Matching a target mean nearest-neighbour distance within a set of crystals of space group P4/m that contain tungsten

Goal: a mean nearest-neighbour distance of 2.564 Å, within 0.020 Å. Candidates: 9 crystals of space group P4/m that contain tungsten. Method: PBEsol in VASP, one candidate per run.

For every candidate, we already know the mean atomic mass:

| candidate | mean atomic mass (u) |
|---|---|
| Ga3W2 | 115 |
| Sr2NbWO6 | 55 |
| Li2TiWO6 | 34 |
| Ni8WMo | 75 |
| MnFeW4B4 | 89 |
| Li2ZrWO6 | 38 |
| Li2WPbO6 | 50 |
| ReWS6 | 70 |
| Li2WGeO6 | 37 |

Earlier results for crystals of space group P4/m that contain tungsten show that a higher mean atomic mass mostly goes with a larger mean nearest-neighbour distance. This guides the choice.

First candidate: Ni8WMo. Result: 2.501 Å. The result is below the target. Next: a crystal with a higher mean atomic mass, namely MnFeW4B4 (89 u). Result: 2.125 Å. MnFeW4B4 breaks the rule of thumb. Its result moved away from the target. Clearly mean atomic mass is not the only factor. We go on. Since the result is too low, we choose a crystal with a higher mean atomic mass. This is Ga3W2, at 115 u. Its result is 2.555 Å. So the search ends with this crystal, close enough to 2.564 Å.